This study addressed the share of Sb replaced by Bi required for a mean nearest-neighbour distance of 2.8619 Å in Li3Sb (Fm-3m), within 0.0040 Å. The mean nearest-neighbour distance was calculated with MACE-MPA-0 using MACE. Only the settings 0, 25, 50, 75 and 100 % were available for the calculations.

At 25 %, the initial run resulted in 2.8423 Å.
With the value below the target and only one run available, the direction was unknown. A second run at 0 % gave 2.8403 Å.
The result moved further from the target, and the search turned to the other side, at 50 %, which gave 2.8645 Å.
With this value within the tolerance, the search ended.